Using CP2K with rev-vdW-DF2, several runs were made to find the strain along [100] under uniaxial stress at which TiGeO4 (P2_1/c) has a minimum direct gap of 1.480 eV, allowing a difference of 0.010 eV. Calculations can only be carried out at the following settings: -4.5, -3, -1.5 and 0 %.

The first run, at -4.5 %, gives 1.618 eV.

Since the first result was too high and it came from the setting at the very end of the range, the search had to move in the only direction left. This led to -1.5 %, which gave 1.446 eV.

The target lies between the results at -4.5 % and -1.5 %, so the next run is at -3 %, between the two. It gives 1.513 eV.

In the end, no setting meets the tolerance. The target of 1.480 eV is bracketed by the neighbouring settings -3 % and -1.5 %, of which -3 % is closer, giving 1.513 eV. If the result changes linearly between them, the target would be reached at about -2.3 %.